My aim was to find the thickness of a film with (11-20) faces for which the mean nearest-neighbour distance of InN (wurtzite) comes to 2.1393 Å with an accuracy of 0.0006 Å. I did this with PBE in the unnamed plane-wave code. The settings available to me were 5.4, 7.2, 9 and 10.7 Å, and no others.

My first run, at 5.4 Å, gave 2.1141 Å. I began with the extreme setting, but the value it gave was too low. All remaining settings lay on one side of it. With 9 Å I obtained 2.1391 Å. That is close enough to the target of 2.1393 Å, and the search ended after two runs.